Search for a target electron affinity among sheets that contain hafnium

Among 10 sheets that contain hafnium, one with an electron affinity of 5.074 eV, to within 0.007 eV, is sought. Each candidate is calculated in turn with TPSS in VASP 6.6.1. Structures used here come from an earlier relaxation with PBE. Below is the band gap of each candidate, taken from earlier calculations.

| candidate | band gap (eV) |
|---|---|
| Zr2Hf2Se5S3 | 0.74 |
| HfSe2 | 0.69 |
| ZrHfSeS3 | 0.96 |
| ZrHfS4 | 1.27 |
| HfS2 | 1.37 |
| Hf2Se3S | 0.72 |
| Zr2Hf2Se3S5 | 0.85 |
| Hf2SeS3 | 1.00 |
| HfSeS | 0.74 |
| ZrHfSe4 | 0.59 |

For sheets that contain hafnium, earlier results link the band gap to the electron affinity: where the band gap is larger, the electron affinity is mostly larger. The choice of candidates follows this.

A first calculation for HfSe2 yields 4.969 eV.

Since the value is below the target, Hf2SeS3 is chosen for its larger band gap of 1.00 eV. Its result is 5.130 eV.

Linear estimation places the target at a band gap near 0.89 eV. Among the candidates left, Zr2Hf2Se3S5 lies nearest, at 0.85 eV, and its result is 5.228 eV.

Zr2Hf2Se3S5 goes against the rule of thumb and moves away from the target. Other factors than the band gap play a part, and the search goes on. With the value too high, the next candidate is Hf2Se3S, with a smaller band gap (0.72 eV). It yields 5.071 eV.

This crystal meets the target of 5.074 eV, so the search stops here.